Among 12 crystals of space group P2_1/m, which one reaches a bulk modulus of 77 GPa, to within 4 GPa? Candidates are calculated one by one with PBEsol in the unnamed code.

For each candidate, the table below lists the volume per atom from earlier calculations.

\begin{tabular}{lr}
\hline
candidate & volume per atom (Å³) \\
\hline
Nb4CN & 13.63 \\
ZrInAgTe3 & 27.98 \\
GeSn2N4 & 15.16 \\
BaSeO3 & 17.03 \\
Bi4SeS5 & 24.76 \\
CsAg2BrCl2 & 29.78 \\
Ba2ZnAsN & 25.21 \\
Th2BrN2Cl & 19.64 \\
In3BiS6 & 22.98 \\
InAu3BiSb & 22.31 \\
HfSnS4 & 20.30 \\
SrSeO3 & 15.04 \\
\hline
\end{tabular}

Among crystals of space group P2_1/m, the volume per atom and the bulk modulus have mostly moved in opposite directions in earlier results: where the volume per atom is larger, the bulk modulus is usually lower. The search uses this as a guide.

The calculation for Nb4CN, the first candidate, gives 243 GPa. The result is above the target. I turn to a crystal with a larger volume per atom, ZrInAgTe3 (27.98 Å³), which gives 33 GPa. A linear estimate from the last two results gives a volume per atom of about 24.97 Å³. The closest remaining candidate is Bi4SeS5 (24.76 Å³). Its result is 38 GPa. Since the value is too low, a smaller volume per atom is needed. InAu3BiSb has 22.31 Å³ and gives 79 GPa. With this, the crystal that meets the target of 77 GPa is found, and the search ends.